The question was at which strain along [001] under uniaxial stress the density of ZrTi3N4 (C2/m) comes to 5.922 g/cm³, within 0.004 g/cm³. We answered it with PBE calculations in Quantum ESPRESSO. The accessible settings are restricted to -1.5, -0.75, 0, +0.75 and +1.5 %.

The starting point was 0 %, which gave 5.881 g/cm³. So far the result is too low. It is known that stretching a crystal usually lowers its density. The search therefore moves to −1.5 %. There the value is 5.924 g/cm³. This lies within the tolerance of the target value. No further runs are needed.